## Finding the number of layers that gives SnS2 (CdI2 type) a desired minimum direct gap

Suppose we need the minimum direct gap of SnS2 (CdI2 type) to be 2.134 eV, within 0.006 eV. Calculations with r2SCAN+D3(BJ) in VASP 6.6.1 tell us which number of layers achieves this. Calculations are available only at the following settings: 1, 2, 3 and 4 layers.

At 2 layers, the first run gives 2.151 eV.

The value is too high, and the direction to move is not yet known, so a second run follows at 1 layer. It yields 2.229 eV.

The result moved the wrong way, so the next run lies on the other side, at 3 layers, and gives 2.136 eV.

With that, the target is met within the tolerance, and the search ends.